We calculate the mean nearest-neighbour distance of 12 crystals with the spinel structure one after another, with PET-OMat-S in UPET 0.3.1, until one lands within 0.030 Å of 2.751 Å. For every candidate, the mean atomic mass is known in advance:

```
candidate  mean atomic mass (u)
Mg2TiO4                      23
Y2MgSe4                      74
Cr2CuSe4                     69
ZrFe2O4                      38
HfFe2O4                      51
GeFe2O4                      35
Sc2ZnSe4                     67
Co2NiSe4                     70
Y2CdSe4                      87
La2MgS4                      61
CuIr2S4                      82
TiFe2O4                      32
```

For crystals with the spinel structure, earlier results link a higher mean atomic mass to a larger mean nearest-neighbour distance in most cases. The search uses this to pick candidates. The first candidate is GeFe2O4, with a mean nearest-neighbour distance of 1.904 Å. The result stays under the target. The next candidate, Y2CdSe4, has a higher mean atomic mass (87 u) and gives 2.748 Å. The target is met by Y2CdSe4, at 2.748 Å.